The question is at which strain along [0001] under uniaxial stress the mean nearest-neighbour distance of Ca2NCl (R-3m) reaches 2.550 Å, within 0.001 Å. We answer it with PBE+D3(BJ) calculations in SIESTA 5.4.2. In this protocol, the allowed settings are fixed to -3, -2, -1 and 0 %. Intermediate settings cannot be run.

The starting point is -1 %, with a result of 2.545 Å.

Known from physics: stretching a crystal usually moves its atoms apart. With the current value too low, the search moves to 0 % and obtains 2.550 Å.

The target is reached within the tolerance after two runs, and the search is complete.